WO3 (P4/ncc): solving for the thickness of a film with (100) faces at a wanted ionisation energy

Calculations with PBEsol in Quantum ESPRESSO were used to find the thickness of a film with (100) faces at which the ionisation energy of WO3 (P4/ncc) is 8.616 eV, within 0.001 eV. There are no runs outside 5.3, 7.9, 10.5 and 13.2 Å, so intermediate settings cannot be checked.

First run, at 7.9 Å: 8.563 eV.

Too low. With a single point the direction is unknown, so a second run at 5.3 Å: 8.378 eV.

That step went the wrong way, so next is 10.5 Å, on the other side: 8.617 eV.

That is close enough to 8.616 eV to be within the tolerance, so no further runs are needed.